This search sought the biaxial strain in the (001) plane giving Si2GeC (P-4m2) a mean nearest-neighbour distance of 2.066 Å, within 0.002 Å. All runs used LDA with Quantum ESPRESSO 7.5. Runs were possible only at -2, -1, 0, +1 and +2 %.

At 0 %, the first run gave 2.045 Å. The last value came out too low. As stretching a crystal usually moves its atoms apart, the appropriate side was clear, and +2 % produced 2.065 Å. The tolerance was met at this point, and the search for 2.066 Å was complete.